We determine the pressure at which KLaZrNbO6 (F-43m) attains a volume per atom of 13.3 Å³ to within 0.1 Å³, using SevenNet-0 in SevenNet. Runs can be carried out only at 0, 2.5, 5 and 10 GPa, with no intermediate settings.

At 0 GPa, the initial calculation yields 14.1 Å³. 5 GPa is chosen next because the value is too high and pressure lowers the volume per atom. This run gives 13.7 Å³.

Linear estimation from the two latest runs gives about 10.0 GPa. The nearest available setting is 10 GPa, which returns 13.3 Å³. This value falls inside the tolerance, which concludes the search.

The runs, in the order carried out, are collected in the following table.

| pressure (GPa) | volume per atom (Å³) |
|---|---|
| 0 | 14.1 |
| 5 | 13.7 |
| 10 | 13.3 |